Which of 13 point defects in crystals that contain tantalum has a substitution energy of 2.36 eV, within 0.20 eV? To answer this, the substitution energy was calculated one candidate at a time using r2SCAN+D3(BJ) in the unnamed code.

Earlier calculations provide the distance to the site's neighbours of all the candidates, and these values are collected in the following table.

```
candidate	crystal structure	defect	mean distance to neighbours (Å)
Hf2TaSnS8	P3m1	Ti-doped, cell of 48 atoms	2.450
Ta2Sn3Se10	C2/m	Bi-doped, cell of 30 atoms	2.845
HfTaNbC3	I4mm	Sn-doped, cell of 30 atoms	2.286
HfTa2C3	I4/mmm	P-doped, cell of 30 atoms	2.405
TaNbP2	Imm2	Si-doped, cell of 36 atoms	2.556
Ba2ScTaO6	P4/mmm	Cl-doped, cell of 40 atoms	2.425
Ba2LaTaO6	R-3	Zr-doped, cell of 40 atoms	2.088
TiTaCN	R3m	V-doped, cell of 52 atoms	2.156
Ta2Si	I4/mcm	Mo-doped, cell of 24 atoms	2.991
LiTaO3	R3c	Cd-doped, cell of 40 atoms	2.340
TaMoSe2S2	P-6m2	Cl-doped, cell of 24 atoms	2.577
Hf2TiTaSe8	C2/m	P-doped, cell of 36 atoms	2.476
Ta2O5	Cmmm	Re-doped, cell of 28 atoms	1.947
```

For point defects in crystals that contain tantalum, earlier results indicate that a larger distance to the site's neighbours usually goes together with a lower substitution energy. This helped in deciding which candidate to try.

1. I started with Re-doped Ta2O5, and its substitution energy comes out as 5.80 eV.
2. This is too high, so the next candidate should have a larger distance to the site's neighbours: Ti-doped Hf2TaSnS8, with a distance to the site's neighbours of 2.450 Å, which gives 0.98 eV.
3. From a linear estimate based on the last two results, the target lies at a distance to the site's neighbours of about 2.306 Å. I therefore chose Sn-doped HfTaNbC3, the nearest remaining candidate with 2.286 Å, which gives 5.30 eV.
4. Drawing a straight line through the last two results, the target would be reached at a distance to the site's neighbours of about 2.398 Å, so the nearest remaining candidate, P-doped HfTa2C3 (2.405 Å), was calculated next and gives 1.98 eV.
5. The result is too low, which points to a smaller distance to the site's neighbours. The next candidate is therefore Cd-doped LiTaO3, with a distance to the site's neighbours of 2.340 Å, and it gives 4.26 eV.

After five runs, the search ends without a match. Judging from the results so far and the rule that guided the search, the crystal we are looking for should have a distance to the site's neighbours between 2.340 Å and 2.405 Å, yet none of the candidates still untried falls in that range. The closest result came from P-doped HfTa2C3, with 1.98 eV.